For GaInSeS (P3m1), the biaxial strain in the (0001) plane is varied until the minimum direct gap equals 0.325 eV within 0.020 eV. Each run uses PBE+D3(BJ) in VASP 6.6.1. The settings at which a run can be performed are 0, +1.5, +3 and +4.5 %, and no intermediate values are available.

A first calculation at 0 % gives 0.760 eV. Because the starting setting lies at the edge of the range and its result is too high, the remaining settings all lie on one side. Of these, +3 % is run next and yields 0.360 eV. The last step moved the value in the right direction but not far enough. The next run goes further, to +4.5 %, and gives 0.312 eV. That lies within the tolerance, so no further run is needed. Total: three runs. Interpolated between the calculated points, exactly 0.325 eV lies at about +4.09 %.